Biaxial strain in the (0001) plane and the strain normal to the plane of Mg3Au (P6_3/mmc): locating a target value

Find the biaxial strain in the (0001) plane for which the strain normal to the plane of Mg3Au (P6_3/mmc) equals 0.8 %, within 0.1 %. The calculations use PBE and run in GPAW. The allowed settings are -1.6, -0.8, +0.8 and +1.6 %. We cannot run a calculation at any other setting.

The first run is at +0.8 %. It gives -0.3 %. The value so far is too low. We know that a crystal that is stretched in a plane usually gets thinner across it. So the next setting is -1.6 %, on the side this points to. It gives 0.8 %. This value is close enough to the target of 0.8 %. The search stops here.